### The band gap of Sn3Se5S (P3m1) and the strain along [0001] under uniaxial stress needed to reach a given value

Using HSEsol in VASP, we search for the strain along [0001] under uniaxial stress at which the band gap of Sn3Se5S (P3m1) equals 0.88 eV to within 0.01 eV. The geometries entering these calculations come from a prior relaxation with PBE+D3(BJ). The calculations, however, can be carried out only at -4.5, -3, -1.5 and 0 %, so any answer has to come from among these settings.

The first run, at 0 %, gives 1.05 eV. The first run was made at one end of the range of settings, and its value came out too high. Only settings on one side of it are left to try, so we turn next to −3 %, which gives 0.88 eV. Since this is within the tolerance of the target, the search ends at this point.